For TaW (Cmmm), at which biaxial strain in the (100) plane does the volume per atom come to 16.86 Å³ within 0.03 Å³? This is settled by PBE calculations in ABINIT. Worth bearing in mind that runs are limited to -3.6, -2.4, -1.2 and 0 %.

First run at −2.4 %: 16.64 Å³. Because stretching a crystal usually gives it more volume, and the current value is too low, 0 % is the setting to try next. It gives 17.03 Å³.

The last two runs, joined by a straight line, point to roughly −1.0 %. Running at −1.2 %, the nearest available, gives 16.84 Å³. Inside the tolerance, so no further runs are needed. Three runs in all.